Out of 10 crystals that contain copper, I looked for one with a c-axis Drude plasma energy of 7.0 eV, within 0.1 eV. Each candidate was calculated in turn using PBEsol in VASP.

Values of the Fermi velocity from earlier calculations are available for all the candidates and are listed in the table.

| candidate | mean Fermi velocity (×10⁵ m/s) |
|---|---|
| ScCu3 (I4/mmm) | 4.984 |
| CuAgSb2 (P-3m1) | 7.749 |
| CuPdSnSb (P3m1) | 9.143 |
| CoCu2Pt (P4mm) | 3.596 |
| AlCu2Pt (I-4m2) | 7.922 |
| CuRu3 (P4/mmm) | 3.955 |
| Cu2AgPt (R3m) | 8.763 |
| CoNi2Cu (R3m) | 2.979 |
| AlCuAgIr (P3m1) | 6.656 |
| InCu2Sb (P-6m2) | 10.082 |

In earlier results for crystals that contain copper, the Fermi velocity and the c-axis Drude plasma energy mostly rise together, with a higher Fermi velocity going with a higher c-axis Drude plasma energy, and this guided the choice.

For the first candidate, AlCu2Pt, the c-axis Drude plasma energy is 8.3 eV. As this is too high, a crystal with a lower Fermi velocity was needed, and ScCu3, at 4.984 ×10⁵ m/s, gives 3.8 eV. A linear estimate based on the last two results suggests a Fermi velocity of about 7.073 ×10⁵ m/s. Of the remaining crystals, AlCuAgIr (6.656 ×10⁵ m/s) lies nearest to this, and its result is 5.8 eV. The last two results give a linear estimate of about 7.659 ×10⁵ m/s for the Fermi velocity. Among those left, CuAgSb2 comes nearest at 7.749 ×10⁵ m/s, and its result is 6.7 eV. The closest result obtained was 6.7 eV, for CuAgSb2. According to the trend in the results and the guiding rule, a Fermi velocity between 7.749 ×10⁵ m/s and 7.922 ×10⁵ m/s would be needed, but no candidate left to try had a value in that range, and so the search was brought to an end at this point.